Among 8 crystals that contain aluminium, we looked for a Debye temperature of 276.7 K to within 10.0 K, calculating one candidate at a time with optB88-vdW in CP2K 2026.2.

Earlier calculations had given the mean nearest-neighbour distance for every candidate, as shown in the following table.

```
candidate,mean nearest-neighbour distance (Å)
Al2SbAs (R3m),2.543
GaAlSb2 (P-4m2),2.698
GaAlP2 (P-4m2),2.381
Al3As2P (I-4m2),2.439
Al2PN (P3m1),2.036
Al2Ga2Sb3P (Cmm2),2.545
LiAlS2 (R-3m),2.481
La2AlSi (Amm2),2.905
```

For crystals that contain aluminium, earlier results indicated that the Debye temperature is mostly lower where the mean nearest-neighbour distance is larger. The choice was guided by this.

We started with Al2PN, which gave 649.8 K. Too high. The next candidate, GaAlSb2, had a larger mean nearest-neighbour distance of 2.698 Å and came out at 265.0 K. This was too low, so a crystal with a smaller mean nearest-neighbour distance came next: Al2Ga2Sb3P, whose mean nearest-neighbour distance is 2.545 Å. It gave 294.7 K. No crystal was found. The rule used for the search, together with the results up to that point, placed the required mean nearest-neighbour distance between 2.545 Å and 2.698 Å. None of the remaining candidates had a value there. Of the crystals computed, GaAlSb2 came closest, with 265.0 K.